**A target estimated Vickers hardness among crystals of space group P-42m**

Calculations with PET-OMAD-S in UPET 0.3.1 are used to find which of 12 crystals of space group P-42m has an estimated Vickers hardness of 7.4 GPa, within 0.2 GPa. They are made for one candidate at a time.

The table below lists the mean nearest-neighbour distance of each candidate, as known from earlier calculations.

```json
[
  {"candidate": "Si5GeC2", "mean nearest-neighbour distance (Å)": 2.0576},
  {"candidate": "Al2GaInSb4", "mean nearest-neighbour distance (Å)": 2.6812},
  {"candidate": "AlGa2InSb4", "mean nearest-neighbour distance (Å)": 2.6792},
  {"candidate": "Al6GaBP8", "mean nearest-neighbour distance (Å)": 2.2514},
  {"candidate": "AlGa2InAs4", "mean nearest-neighbour distance (Å)": 2.4864},
  {"candidate": "Al4SbAsP2", "mean nearest-neighbour distance (Å)": 2.4363},
  {"candidate": "Ga4SbAs2P", "mean nearest-neighbour distance (Å)": 2.4390},
  {"candidate": "Al4SbAs2P", "mean nearest-neighbour distance (Å)": 2.4506},
  {"candidate": "AlGaIn2Sb4", "mean nearest-neighbour distance (Å)": 2.7067},
  {"candidate": "In4SbAsP2", "mean nearest-neighbour distance (Å)": 2.6094},
  {"candidate": "Si14GeC", "mean nearest-neighbour distance (Å)": 2.2223},
  {"candidate": "Si5Ge2C", "mean nearest-neighbour distance (Å)": 2.1294}
]
```

For crystals of space group P-42m, previous results indicate that the mean nearest-neighbour distance and the estimated Vickers hardness tend to move in opposite directions, those with a larger mean nearest-neighbour distance mostly having a lower estimated Vickers hardness. We use this to pick candidates.

1. First we calculate Si5GeC2, which gives 10.3 GPa.
2. Since the value is too high, the next candidate is Ga4SbAs2P, with a larger mean nearest-neighbour distance of 2.4390 Å. Its result is 5.6 GPa.
3. A straight line through the last two results puts the target at a mean nearest-neighbour distance of about 2.2929 Å. Of the remaining candidates, Al6GaBP8 comes nearest, at 2.2514 Å, and it gives 7.5 GPa.

With this, the crystal that matches the target of 7.4 GPa has been found.